Goal: a lattice parameter c of 7.32 Å for SrInCdSb2 (P3m1), within 0.01 Å, by choice of share of Sb replaced by Sn. The runs are done with PBEsol in VASP. The choice of settings is limited to 0, 8.33, 16.67 and 25 %.

The first run, at 16.67 %, gives 7.44 Å. This is too high, and one run does not show which way to go. A second run at 8.33 % gives 7.32 Å. The value is close enough to the target, so the search ends after two runs.